## Target formation energy: a search among crystals of space group P4/m

Candidates: 9 crystals of space group P4/m. Wanted: a formation energy of -0.417 eV/atom, tolerance 0.080 eV/atom. The formation energy is computed candidate by candidate with PBE+U in VASP 6.6.1. For each candidate, the volume per atom is already known from earlier calculations. The values are:

```
candidate      volume per atom (Å³)
Ba4CaCr5O15                    12.3
SrFe5O8                        14.8
Gd7InFe4Ge12                   19.7
Eu7InCo4Ge12                   20.9
Ca3Gd4Pt4Sn13                  25.6
Ba4CaV5O15                     12.6
BaNbMn4O8                      13.0
Eu7Ga12InCo4                   22.0
SrNbNi4O8                      12.0
```

Known trend for crystals of space group P4/m: volume per atom and formation energy mostly rise together. The choice of candidates follows this. Starting candidate: Ba4CaCr5O15, with -2.516 eV/atom. Too low. So the next pick has a larger volume per atom. Eu7Ga12InCo4, with 22.0 Å³, gives -0.330 eV/atom. Drawing a straight line through the last two results gives a volume per atom of about 21.6 Å³. Eu7InCo4Ge12, at 20.9 Å³, is the nearest candidate left. Its result is -0.435 eV/atom. The target was -0.417 eV/atom. This crystal meets it. No further candidates are needed.